### Finding a crystal with a given band gap among crystals of space group R3m

The task is to find which of 11 crystals of space group R3m has a band gap of 0.94 eV, within 0.10 eV. For this, the band gap of one candidate after another is calculated with RPBE, using Quantum ESPRESSO 7.5. The crystal structures used here had been relaxed beforehand with a different method, PBEsol. The mean atomic mass of each candidate is already known and is listed in the following table.

```
candidate,mean atomic mass (u)
GaInP2,62
AlBiO3,57
Cs3LuBr3Cl3,92
TaVWC2,88
Y2ScInN4,49
Si3Ge,39
ZnHg4Se5,126
ZnHg4S5,103
GaInSb2,107
Ga2AsP,61
ZnHg4Te5,151
```

For crystals of space group R3m, the mean atomic mass and the band gap have mostly moved in opposite directions in earlier results: a higher mean atomic mass went with a smaller band gap. The next candidate is chosen on this basis.

The search is started with AlBiO3. Its band gap comes out as 2.67 eV.

The result lies above the target. For this reason ZnHg4S5 is taken next, as its mean atomic mass is higher (103 u). A value of 0.00 eV is obtained.

By a linear estimate through the last two points, a mean atomic mass of about 87 u would be needed. Of the candidates not yet calculated, TaVWC2 comes nearest, at 88 u, and its result is 0.00 eV.

A lower mean atomic mass should bring the value up, so GaInP2 is chosen, with 62 u. Its result is 0.84 eV.

Since the result is close enough to the target, 0.94 eV, this crystal is taken as the answer.